The aim was to find the volume per atom that brings the pressure of Sn (fcc) to 9.5 GPa, within 0.7 GPa. The calculations used LDA in the unnamed plane-wave code. Runs can be performed at 22.769, 23.804, 25.845, 25.874, 27.944 and 28.979 Å³, and at no other setting.

The initial run at 23.804 Å³ resulted in 5.7 GPa.

So far the result is too low. It is known that a smaller volume means a higher pressure. The search therefore moves to 22.769 Å³. There the value is 9.8 GPa. This meets the tolerance. In total, the search required two runs.